This study seeks the biaxial strain in the (0001) plane that brings the volume per atom of AlGa3InP5 (R3m) to 21.78 Å³, within 0.05 Å³, by means of PBEsol calculations with VASP. The set of settings at which runs were possible comprises 0, +0.75, +1.5 and +2.25 % and no others.

We begin at 0 %, which gives 21.17 Å³.
The current value is too low. As stretching a crystal usually gives it more volume, the appropriate next setting is +1.5 %, for which the calculation returned 21.65 Å³.
A linear estimate based on the last two runs places the target near +1.91 %. The closest available setting is +2.25 %, which yields 21.89 Å³.
The target of 21.78 Å³ lies between the results for +1.5 % and +2.25 %, which are neighbouring settings, but neither result falls within the tolerance. The closer of the two is +2.25 %, at 21.89 Å³. Linear interpolation between them reaches the target at approximately +1.91 %.